## Screening crystals that contain arsenic for a target minimum direct gap

Which of 12 crystals that contain arsenic has a minimum direct gap of 1.247 eV, to within 0.070 eV? We calculate the minimum direct gap for one candidate at a time, using revPBE in FLEUR. Note for beginners: the structures were not relaxed with the same method. That step was done beforehand with PBE. The table below lists the mean atomic mass of each candidate, which is already known.

```
candidate          mean atomic mass (u)
BaMg2As2 (P-3m1)                   67.2
Al2AsP (R3m)                       40.0
GaBAs2 (R3m)                       57.6
Al3As2P (P3m1)                     43.6
Ga2AsP (R3m)                       61.3
AlGaSbAs (Pmm2)                    73.3
BaZnAsF (P4/nmm)                   74.2
AlInAsP (Pmm2)                     61.9
Al4SbAsP2 (P-42m)                  45.8
Al5GaAs6 (P3m1)                    54.5
As2O3 (P-3m1)                      39.6
Ga2AsP (P-4m2)                     61.3
```

We can use earlier results for crystals that contain arsenic here: those with a higher mean atomic mass mostly have a smaller minimum direct gap, so this guides the choice.

We start with Ga2AsP (P-4m2), whose minimum direct gap comes out as 0.906 eV.

Too low. Following the rule of thumb, we move to a lower mean atomic mass and try Al5GaAs6 (54.5 u), which gives 1.253 eV.

This lies within the tolerance, so we have found our crystal after two runs.